Calculations with PBE in FLEUR are made one candidate at a time, to find which of 11 crystals that contain tungsten has a density of states at the Fermi level of 0.373 states/eV per atom, within 0.030 states/eV per atom. Known values of mean atomic mass for all candidates are collected below.

| candidate | structure | mean atomic mass (u) |
|---|---|---|
| Ta2WC3 | P-3m1 | 97.0 |
| WC | P6_3mc | 97.9 |
| MnW | Cmmm | 119.4 |
| RuWSi | P-62m | 104.3 |
| WPb2 | P6_422 | 199.4 |
| CrWSb2 | P-3m1 | 119.8 |
| Nb2NiWMo4 | P4/mmm | 101.5 |
| WMoN2 | P3m1 | 77.0 |
| MnW | R-3m | 119.4 |
| MnWSb2 | P-3m1 | 120.6 |
| TiWN2 | P3m1 | 64.9 |

Guided by earlier results for crystals that contain tungsten, the search relies on the finding that those with a higher mean atomic mass mostly show a higher density of states at the Fermi level.

Starting with MnW (Cmmm), the calculation gives 0.823 states/eV per atom. Since the value is above the target, WMoN2 follows, its mean atomic mass of 77.0 u being lower. It returns 0.334 states/eV per atom. Below the target, then. Next in line is Ta2WC3, chosen for its higher mean atomic mass of 97.0 u, and it gives 0.397 states/eV per atom. This is the crystal the search was looking for, found after three runs.